Finding the strain along [110] under uniaxial stress that gives Zr3HfO8 (P-4m2) the wanted mean nearest-neighbour distance

The aim here is to find the strain along [110] under uniaxial stress at which the mean nearest-neighbour distance of Zr3HfO8 (P-4m2) reaches 2.0732 Å, within 0.0005 Å. The calculations use PET-MAD-S 1.6+D3(BJ) in UPET. Only the settings -1, 0, +1 and +2 % were available for the calculations.

We start at 0 %, which gives 2.0666 Å.
The value so far is too low. Since stretching a crystal usually moves its atoms apart, the next setting should lie on the side that corrects this, so we try +1 %, which gives 2.0701 Å.
Drawing a straight line through the last two results, we expect the target at about +1.9 %. The nearest setting we can use is +2 %. It gives 2.0730 Å.
The result is within the tolerance, so the search is complete after three runs in total.